# Searching crystals that contain barium for a wanted formation energy

We looked for a crystal with a formation energy of -0.6869 eV/atom, give or take 0.0900 eV/atom, among 14 crystals that contain barium. Candidates were calculated one by one with r2SCAN+rVV10 in the unnamed code.

The volume per atom of every candidate is already known from earlier calculations:

```
candidate          structure  volume per atom (Å³)
BaSrNi2S6              P-3m1                20.590
BaHgO2                  R-3m                23.378
BaNiO2                  Cmcm                15.433
Ba2NbInO6             P4/mmm                14.308
Ba2GeSnF8               P4mm                16.116
BaMg2As2               P-3m1                26.728
BaPbO2                  R-3m                23.662
BaTiO3      cubic perovskite                12.633
Ba3Zr2O7              I4/mmm                15.931
Ba4CdHgSn2              R-3m                36.876
Ba2TaFeO6              Fm-3m                13.237
Ba2TaInO6              Fm-3m                14.183
Ba3BPO3             P6_3/mmc                22.038
Ba2CaTi3O9             P-3m1                12.216
```

The choice is guided by earlier results for crystals that contain barium, where the formation energy is mostly higher when the volume per atom is larger.

A first calculation for Ba2GeSnF8 gives a formation energy of -3.3213 eV/atom.

Since that is too low, we pick Ba4CdHgSn2, whose volume per atom is larger at 36.876 Å³. Its result is -0.7010 eV/atom.

So this is the crystal we were looking for.